Of 13 crystals that contain sulfur, which reaches a density of 7.6 g/cm³ (tolerance 0.1 g/cm³)? Each candidate is calculated in turn with rev-vdW-DF2 in VASP. The table gives the known mean atomic mass of each candidate.

```
candidate         mean atomic mass (u)
W2Se3S (P3m1)                   106.11
W3S4O5 (Amm2)                    63.31
Hf2TeSeS2 (P3m1)                104.61
Hg2SO4 (P2/c)                    71.03
PtSn4S10 (P-3m1)                 66.03
CuS2 (R-3m)                      42.56
Pb2SeS (Amm2)                   131.36
SrSiS3 (R3m)                     42.38
Bi2Sb2Te5S (Cm)                 133.15
Nb3MoS8 (Pmm2)                   52.60
ZrWS4 (P-6m2)                    67.22
TaReW2S8 (P2/m)                  82.61
CdSn3S4 (C2/m)                   74.60
```

Earlier results for crystals that contain sulfur show that a higher mean atomic mass mostly goes with a higher density. This guides the choice of the next candidate. The first candidate, Nb3MoS8, gives 4.6 g/cm³. Since the value is below the target, W2Se3S follows, with its higher mean atomic mass of 106.11 u. It gives 8.8 g/cm³. A linear estimate through the last two points gives a mean atomic mass of about 90.82 u. Candidate TaReW2S8 (82.61 u) is nearest and gives 7.6 g/cm³. The target was 7.6 g/cm³, and this crystal meets it. Search stopped after three runs.